**CdTe (zinc blende): finding the pressure that gives the wanted width of the top valence band**

For CdTe (zinc blende), which pressure gives a width of the top valence band of 3.80 eV? A result within 0.09 eV counts. We find out with LDA in the unnamed code. Pick from -2, -1, 0, 0.9, 2.1, 4.5, 9, 15, 22.5 and 30 GPa. Those are the only settings we can run.

The first try is at 0 GPa, and it gives 2.38 eV. We are below the target, but one run gives no direction. The second run, at 0.9 GPa, gives 2.46 eV.

Using a straight line through the last two runs, we expect the target near 15.97 GPa. The closest setting is 15 GPa, and it gives 3.43 eV. Draw a straight line through the last two results. It hits the target near 20.38 GPa. We run at 22.5 GPa, the closest setting we have, and get 3.77 eV. Good, that is within the tolerance. No more runs are needed.